# The shear modulus of crystals that contain arsenic: a search for a target value

The question is this. Which of 13 crystals that contain arsenic has a shear modulus of 32.9 GPa, within 0.6 GPa? The shear modulus is calculated for one candidate at a time, with PET-OMAD-S in UPET 0.3.1. The table below gives the formation energy of each candidate, taken from earlier calculations.

```
candidate            formation energy (eV/atom)
AlIn2Sb2As (I-4m2)                       -0.121
Al3SbAsP (P3m1)                          -0.323
Al4GaIn5Sb8As2 (C2)                      -0.116
CuPd5As2P2 (Fmm2)                        -0.214
Al3Ga3Sb2As2P2 (Pc)                      -0.275
Al4SbAs2P (I-42m)                        -0.370
Al5In2Sb2As5 (R3m)                       -0.252
CuAsS2 (P3m1)                            -0.168
VZn2InAs4 (I-4)                          -0.020
Ga2In5As7 (R3m)                          -0.209
Sr2Hf2Pb2As (Cc)                         -0.449
Al8AsP7 (Cm)                             -0.280
AlIn2As2P (I-4m2)                        -0.270
```

Among crystals that contain arsenic, a higher formation energy mostly goes with a lower shear modulus. We use this to guide the search. First, CuAsS2 is calculated. Its shear modulus is 27.3 GPa. The result lies below the target. We therefore turn to a crystal with a lower formation energy: AlIn2As2P, at -0.270 eV/atom. Its value is 29.2 GPa. This is too low. The next candidate should have a lower formation energy. We take Al3SbAsP, with a formation energy of -0.323 eV/atom. It gives 32.7 GPa. This crystal meets the requirement, and the search ends.